**Search over pressure for a target band gap in Ge3N4 (P6_3/m)**

The question was at which pressure the band gap of Ge3N4 (P6_3/m) reaches 1.97 eV, within 0.02 eV. We answered it with PBEsol calculations in the unnamed plane-wave code. Runs were only possible at -2, -1, 0, 0.3, 0.7, 1.5, 3, 5 and 10 GPa.

We started at 0 GPa, which gave 2.09 eV. Too high. With only one point the direction was unclear, so we ran a second calculation at 0.3 GPa, which gave 2.10 eV. The last two runs, joined by a straight line, pointed to about -3.60 GPa. The next run was at -2 GPa, the nearest available setting, and gave 1.97 eV. The value was within the tolerance, so we stopped after three runs.